For AlGa2In3P6 (Pm), the pressure was sought at which the minimum direct gap equalled 2.299 eV to within 0.001 eV. All runs used GLLB-SC in GPAW. Structural relaxation had been done separately, with r2SCAN. No runs could be made outside the settings 0, 1.5, 3 and 6 GPa.

Run one was done at 0 GPa and gave 2.083 eV.
Since the first run was already at the limit of the range and gave too low a value, the remaining settings all lay in one direction. 1.5 GPa was selected next. Result: 2.198 eV.
A straight line through the last two runs reached the target at about 2.8 GPa. The nearest available setting was 3 GPa, which gave 2.295 eV.
Moving further in the same direction, a run at 6 GPa yielded 2.301 eV.
Between the neighbouring settings 3 GPa and 6 GPa the result crossed 2.299 eV, but no available setting came within the tolerance. The best result was 2.301 eV, from 6 GPa. A linear estimate placed the crossing near 5.0 GPa.